The aim is to find which of 14 crystals that contain magnesium has a mean nearest-neighbour distance of 2.517 Å, within 0.040 Å. The mean nearest-neighbour distance is calculated for one candidate at a time, with r2SCAN in VASP.

The table below gives the known mean atomic mass for every candidate.

| candidate | mean atomic mass (u) |
|---|---|
| MgCdSe2 (R3m) | 73.66 |
| MgSnO3 (cubic perovskite) | 38.20 |
| MgS (P6_3mc) | 28.18 |
| MgZn2O3 (I4/mmm) | 33.84 |
| Mg2TiSiO6 (R3) | 22.06 |
| MgZnCdO3 (Cmc2_1) | 41.68 |
| MgZnGeO4 (C2/m) | 32.33 |
| MgPb2Te2Se (I4mm) | 128.81 |
| Ca2MgTe3 (P-3m1) | 81.21 |
| Na4Mg2SeS3 (Pmm2) | 31.57 |
| MgCdHgS3 (P3m1) | 72.25 |
| MgO (R-3m) | 20.15 |
| Mg3Zn2Cd5Se4S6 (P1) | 63.70 |
| MgPb2SeS2 (I4/mmm) | 96.97 |

For crystals that contain magnesium, earlier results link mean atomic mass and mean nearest-neighbour distance. Those with a higher mean atomic mass mostly have a larger mean nearest-neighbour distance. This relation guides the choice.

1. The first candidate, MgCdSe2, gives 2.593 Å.
2. Since the result is too high, Mg3Zn2Cd5Se4S6 is chosen next for its lower mean atomic mass of 63.70 u. It yields 2.458 Å.
3. A straight line through the last two points indicates a mean atomic mass of about 68.05 u, and MgCdHgS3, whose mean atomic mass of 72.25 u is the nearest among the rest, returns 2.501 Å.

This crystal is therefore the one that was sought.